**A crystal with a target ionisation energy among films that contain scandium**

I wanted to find, among 9 films that contain scandium, one with an ionisation energy of 8.18 eV give or take 0.09 eV. Each candidate was calculated in turn with PBE0 in the unnamed code. Before these calculations, the geometries had already been relaxed with PBEsol.

For each candidate, the band gap is known from earlier calculations and is shown below.

| candidate | crystal structure | film | band gap (eV) |
|---|---|---|---|
| ScTaO4(100) | Cmmm | 13.3 Å | 3.048 |
| ScZnInO4(11-20) | R3m | 8.5 Å | 4.187 |
| ScNiSb(110) | half-Heusler | 14.9 Å | 0.994 |
| Sc2AlInN4(11-20) | R-3m | 4.7 Å | 1.906 |
| YScInN3(11-20) | P3m1 | 10.0 Å | 2.600 |
| NaScZn4N4(100) | P2/m | 5.8 Å | 2.549 |
| ScInN2(110) | P4/mmm | 4.5 Å | 1.440 |
| Sc3InN4(11-20) | R-3m | 8.0 Å | 2.074 |
| ScAlN2(110) | P4/mmm | 17.2 Å | 2.893 |

In earlier results for films that contain scandium, the ones with a larger band gap mostly had a higher ionisation energy, which is what I used here.

First I calculated ScInN2(110) and got 4.44 eV.

That is too low. The next candidate has a larger band gap. It is ScTaO4(100), at 3.048 eV, and it gives 8.17 eV.

This crystal is the one I was searching for.